For 8 crystals that contain selenium, the aim was to find one with a longitudinal speed of sound of 4.13 km/s, within 0.04 km/s. The longitudinal speed of sound was obtained one candidate at a time, with PET-OMat-S+D3(BJ) in UPET.

Listed below is the volume per atom of each candidate, taken from earlier calculations.

```
candidate,volume per atom (Å³)
ZnAlInSe4 (I-4),24.955
CdSe (zinc blende),28.701
CsKSe3 (Cm),33.743
Na4SeS5 (Cm),20.629
Zn2HgTe2Se (I-4m2),28.394
Zn3BeSeS3 (R3m),18.695
ZnBeTeSe (P3m1),22.189
Cd4Te2SeS (Pmm2),30.639
```

For crystals that contain selenium, a larger volume per atom has been found in earlier results to go mostly with a lower longitudinal speed of sound. The choice was guided by this.

A value of 3.40 km/s was obtained for Cd4Te2SeS, the first candidate. Too low a result was obtained, and the next candidate, ZnAlInSe4, was picked for its smaller volume per atom of 24.955 Å³. Its result is 3.72 km/s. Too low, so the search moved to a smaller volume per atom, choosing ZnBeTeSe at 22.189 Å³. It gave 4.46 km/s. No crystal meeting the criteria was identified in three runs. A volume per atom in the range 22.189 Å³ to 24.955 Å³ is indicated by the results and by the rule used for the search, but no candidate that has not yet been tried lies in that range. The best result, 4.46 km/s, was obtained for ZnBeTeSe.